**A target band gap among crystals that contain arsenic**

So here's the problem: of 12 crystals that contain arsenic, which one has a band gap of 1.48 eV, to within 0.08 eV? We'll compute the band gap one candidate at a time, with HSEsol in VASP. We took the structures as relaxed with PBEsol and then ran the calculations on them.

The table gives the mean atomic mass for each candidate, which we have already.

```json
[
  {"candidate": "Ga5BAs6 (P3m1)", "mean atomic mass (u)": 67.41},
  {"candidate": "Cd2AsBr (P3m1)", "mean atomic mass (u)": 94.91},
  {"candidate": "NaTiAs (P4/nmm)", "mean atomic mass (u)": 48.59},
  {"candidate": "TiWAs2 (Imm2)", "mean atomic mass (u)": 95.39},
  {"candidate": "Ga3Sb2As (Imm2)", "mean atomic mass (u)": 87.94},
  {"candidate": "TaAs (zinc blende)", "mean atomic mass (u)": 127.94},
  {"candidate": "K4ZnAsP (R3m)", "mean atomic mass (u)": 46.81},
  {"candidate": "AlGaInAs3 (Imm2)", "mean atomic mass (u)": 72.72},
  {"candidate": "GaAlAs2 (P-4m2)", "mean atomic mass (u)": 61.64},
  {"candidate": "Al4Ga4Sb3As5 (Pm)", "mean atomic mass (u)": 70.42},
  {"candidate": "BaLi2MgAs2O8 (P-3)", "mean atomic mass (u)": 32.38},
  {"candidate": "Ga3AsP2 (I-4m2)", "mean atomic mass (u)": 57.67}
]
```

Earlier results for crystals that contain arsenic show that those with a higher mean atomic mass mostly have a smaller band gap. That gives us a way to choose the next candidate. So we try BaLi2MgAs2O8 first, and the band gap is 5.68 eV. Too high. We go to a higher mean atomic mass and take Cd2AsBr, whose mean atomic mass is 94.91 u. That gives 0.00 eV. A linear estimate from the last two results points to a mean atomic mass of roughly 78.62 u. So we take AlGaInAs3, whose mean atomic mass is 72.72 u, and get 1.24 eV. If we draw a straight line through the last two points, the target sits at a mean atomic mass near 68.43 u. The closest remaining candidate is Ga5BAs6, at 67.41 u, which gives 0.49 eV. Against what the rule of thumb suggests, Ga5BAs6 takes us further from the target, which shows the mean atomic mass isn't the whole story. We're under the target, so the next candidate should have a lower mean atomic mass. NaTiAs has 48.59 u, and it comes out at 0.00 eV. The rule of thumb doesn't hold for NaTiAs: the result got further from the target, so other things matter besides the mean atomic mass. Since that's too low, we look for a lower mean atomic mass. For K4ZnAsP the mean atomic mass is 46.81 u, and the result is 1.49 eV. This result falls within the tolerance, which makes this crystal the one being looked for.